Given 9 tin-doped crystals, we look for one whose substitution energy equals 5.804 eV within 0.200 eV, calculating candidates one by one with r2SCAN in VASP 6.6.1. For each candidate, the distance to the site's neighbours from earlier calculations is:

```
candidate	crystal structure	defect	mean distance to neighbours (Å)
ScGaN2	P3m1	Sn-doped, cell of 36 atoms	2.1480
Ga3Sb2As	I-4m2	Sn-doped, cell of 30 atoms	2.6370
Ga3SbAs2	P3m1	Sn-doped, cell of 24 atoms	2.5826
La3Al11	Immm	Sn-doped, cell of 28 atoms	3.1619
Si4Ge	R3m	Sn-doped, cell of 30 atoms	2.5344
Ti2NbN3	I4/mmm	Sn-doped, cell of 30 atoms	2.1391
Ta2NbC3	P-3m1	Sn-doped, cell of 24 atoms	2.2717
LiInTe2	I-42d	Sn-doped, cell of 32 atoms	2.9299
Si7Ge	P-43m	Sn-doped, cell of 32 atoms	2.5364
```

Earlier results for tin-doped crystals show that those with a larger distance to the site's neighbours mostly have a lower substitution energy. This guides the choice of the next candidate.

The first candidate is Sn-doped La3Al11. Its substitution energy comes out as 0.138 eV. This is too low, so a crystal with a smaller distance to the site's neighbours is tried next: Sn-doped Ta2NbC3, whose distance to the site's neighbours is 2.2717 Å. It gives 5.813 eV. This is the required crystal. The search took two runs.